Among 10 crystals that contain calcium, one with a density of 3.8 g/cm³ (tolerance 0.1 g/cm³) is sought. The density is calculated candidate by candidate using TPSS in VASP 6.6.1. The mean atomic mass of each candidate is already known and is listed below.

| candidate | structure | mean atomic mass (u) |
|---|---|---|
| CaGaSnH | P3m1 | 57.38 |
| CaSiAs2 | I-42d | 54.50 |
| CaTe | rock salt | 83.84 |
| BaCaSn2O6 | Amm2 | 51.08 |
| CaZrSb2 | R-3m | 93.71 |
| CaZrP2 | R-3m | 48.31 |
| CaSn3 | Cu3Au type | 99.05 |
| BaCaZr2O6 | Amm2 | 45.59 |
| Ca6GeSnO2 | Fm-3m | 46.38 |
| CaPbBi2 | P4/mmm | 166.31 |

The choice is guided by earlier results for crystals that contain calcium: in these, the density is mostly higher where the mean atomic mass is higher. The search starts with CaPbBi2, which gives 9.0 g/cm³. Since this lies above the target, the next candidate is Ca6GeSnO2, with a lower mean atomic mass of 46.38 u. It gives 3.5 g/cm³. Drawing a straight line through the two latest results gives a mean atomic mass of about 52.92 u. CaSiAs2, with 54.50 u, is the nearest of those remaining and gives 3.8 g/cm³. The search is complete after three runs, as this is the crystal sought.